**Picking one of the crystals that contain lead by its maximum atomic spin moment**

Using PBEsol in the unnamed plane-wave code, I went through 11 crystals that contain lead one at a time to find one with a maximum atomic spin moment of 2.31 μB, allowing 0.10 μB. For each candidate, the mean nearest-neighbour distance from earlier calculations is shown in the table.

| candidate | mean nearest-neighbour distance (Å) |
|---|---|
| Sr2MnPbO6 (P-3m1) | 2.053 |
| VPb2AsO6 (P4/mmm) | 2.100 |
| ZnCoPb2S4 (P4/mmm) | 2.362 |
| FeHgPb2O4 (P4/mmm) | 2.186 |
| FePdPb4 (I422) | 2.905 |
| ZrRu2PbO6 (P4/mmm) | 2.085 |
| MgCoPb2O4 (P4/mmm) | 2.061 |
| Ta2FeRuPb4O12 (I4/mmm) | 2.114 |
| SrRu2PbO6 (I-42m) | 2.089 |
| Ru2SnPb3O9 (P4/mmm) | 2.133 |
| BaMn2Pb2 (I4/mmm) | 2.920 |

I relied on a trend seen in earlier results for crystals that contain lead: a larger mean nearest-neighbour distance mostly came with a larger maximum atomic spin moment.

My first pick was Ta2FeRuPb4O12, with a result of 3.50 μB. That was too high, so I took a crystal with a smaller mean nearest-neighbour distance next: Sr2MnPbO6, with a mean nearest-neighbour distance of 2.053 Å. It gave 2.37 μB. That matched the target of 2.31 μB within the tolerance, which made this crystal the answer.